# Which of the crystals that contain oxygen has the wanted longitudinal speed of sound

Candidates: 16 crystals that contain oxygen. Wanted: a longitudinal speed of sound of 5.88 km/s, tolerance 0.10 km/s. The longitudinal speed of sound is computed candidate by candidate with PET-OMAD-S in UPET.

Each candidate's mean atomic mass is known in advance:

```
candidate          mean atomic mass (u)
GaIn3Cd2O8 (R-3m)                 54.79
HfSnO4 (I4_1md)                   60.20
ZnCdW2O8 (P2)                     56.12
W2MoS8O (Cmmm)                    61.34
SnO2 (I4_1/amd)                   50.24
Ba2ZnTeO6 (Fm-3m)                 56.36
ReW3O12 (Im-3m)                   58.11
Na2ZrMoO6 (R3)                    32.91
WMoO6 (P4/mmm)                    46.97
Mg3ZnSi2O8 (R-3m)                 23.03
HfWO4 (P2_1)                      71.05
HfWO5 (Pmc2_1)                    63.19
Li6MoSiO8 (Pm)                    18.35
KNbO3 (R3m)                       36.00
ZrTi3O8 (C222)                    30.23
InPO4 (I4_1/amd)                  34.96
```

Earlier results for crystals that contain oxygen show a trend. Those with a higher mean atomic mass mostly have a lower longitudinal speed of sound. This guides the choice of the next candidate.

Starting candidate: Na2ZrMoO6, with 6.44 km/s. That is too high. Next comes a crystal with a higher mean atomic mass: KNbO3, at 36.00 u. It gives 6.23 km/s. The result is above the target. WMoO6 has a higher mean atomic mass (46.97 u) and is tried next. It gives 8.24 km/s. Unexpected: WMoO6 ends up further from the target. The mean atomic mass is not the whole story. The search continues. Since the result is above the target, HfWO4 is chosen next for its higher mean atomic mass of 71.05 u. Its result is 5.94 km/s. The target was 5.88 km/s. This crystal meets it. No further candidates are needed.